# Which of the sheets that contain cadmium has the wanted electron affinity

We look for a crystal with an electron affinity of 3.344 eV, allowing 0.050 eV, among 8 sheets that contain cadmium. One candidate at a time is calculated with PBE0@PBE in GPAW. All structures were first relaxed with PBE+D3(BJ). Only then were the listed properties calculated, with a different method. Previous calculations provide the band gap of each candidate. They are listed in the table below.

```
candidate          form  band gap (eV)
CdSbSe3    single layer            2.3
CdPbTe2        3 layers            1.8
ZnCdCl4    single layer            6.2
CdMoTeO6   single layer            5.5
CdCl2          5 layers            5.6
MgCdI4         4 layers            3.9
MgCdCl4        2 layers            6.3
CdBiClO2   single layer            5.0
```

To choose among the candidates, we use what earlier results for sheets that contain cadmium show: a larger band gap mostly comes with a smaller electron affinity.

1. For CdPbTe2, the first candidate, the calculated electron affinity is 4.152 eV.
2. Because this is too high, we try CdBiClO2, which has a larger band gap (5.0 eV), and obtain 3.163 eV.
3. The last two points, on a straight line, reach the target at a band gap near 4.4 eV. The nearest candidate still untried is MgCdI4 (3.9 eV), which gives 3.333 eV.

That is within the tolerance of the target, and this crystal is the one we wanted.